The task is to determine at which share of Ge replaced by Sn the formation energy of Si7Ge3C2 (Cm) comes to 0.35 eV/atom within 0.01 eV/atom. Each run is an r2SCAN calculation in VASP 6.6.1. Only the settings 0, 33.3, 66.7 and 100 % are open to calculation, so the search proceeds over this list alone.

Starting at 33.3 %, we find 0.29 eV/atom. The value is below the target. Since one run alone does not show the direction, we try 66.7 % next and obtain 0.35 eV/atom. The result is within the tolerance of the target, so we stop here, having made two runs.